At what biaxial strain in the (100) plane does the band gap of MgZn2O3 (Cm) reach 1.17 eV, within 0.01 eV? To be settled by PBEsol calculations in VASP. Only 0, +1.2, +2.4 and +3.6 % can be run, and nothing else is available.

Starting at 0 % gives 1.38 eV. An end setting was used first and its value is too high. Only one side is left to search, and +2.4 % comes next, with 1.25 eV. Drawing a straight line through the last two points puts the target near +3.9 %. The closest setting on offer is +3.6 %. Result: 1.17 eV. That meets the target of 1.17 eV within tolerance. No further runs needed.